Exercise: the share of As replaced by Sb that gives Tl3AsS3 (R3m) a chosen lattice parameter a

At what share of As replaced by Sb is the lattice parameter a of Tl3AsS3 (R3m) equal to 9.810 Å, within 0.003 Å? We answer with PBE runs in VASP. Runs are possible only at 0, 33.3, 66.7 and 100 %.

A first run at 33.3 % yields 9.856 Å. This is too high, and one run cannot show which way to go, so a second run is made at 0 %. It gives 9.871 Å. Wrong direction. Going to 66.7 %, on the other side, gives 9.830 Å. Drawing a straight line through the last two points puts the target near 99 %. We run the nearest setting, 100 %, and get 9.808 Å. The result meets the target 9.810 Å within the tolerance, so no further run is needed.